At what biaxial strain in the (0001) plane does the strain normal to the plane of Mo2Se3S (P3m1) come to 1.5 %, within 0.2 %? To find out, we ran PET-OMat-S+D3(BJ) calculations in UPET 0.3.1 at several settings. Only the settings -3, -1.5, +1.5 and +3 % are available for runs, so the search is limited to these.

The search begins at +1.5 %, where the value is -0.8 %. Our current value is too low. Physics points the way here: a crystal that is stretched in a plane usually gets thinner across it. Following that, we moved to -3 % and obtained 1.6 %. With that, the result sits within the tolerance of the target, and the search closes after two runs. Between the runs, the value of 1.5 % would be hit exactly at around -2.81 %.